Calculations with r2SCAN in the unnamed code are carried out at several settings of biaxial strain in the (100) plane in order to determine where the volume per atom of ZnAgPt2 (Pmmm) reaches 15.138 Å³, within 0.030 Å³. The set of admissible settings is restricted to -2, -1, 0, +1 and +2 %.

Starting at -1 %, the value obtained is 15.079 Å³. The present value is too low. As stretching a crystal usually gives it more volume, the appropriate next setting is 0 %. The calculation at this setting gives 15.225 Å³. No available setting reproduces 15.138 Å³ within the tolerance. The neighbouring settings -1 % and 0 % bracket the target, and the better of them, -1 %, gives 15.079 Å³. A straight line through both results reaches the target at approximately -0.6 %.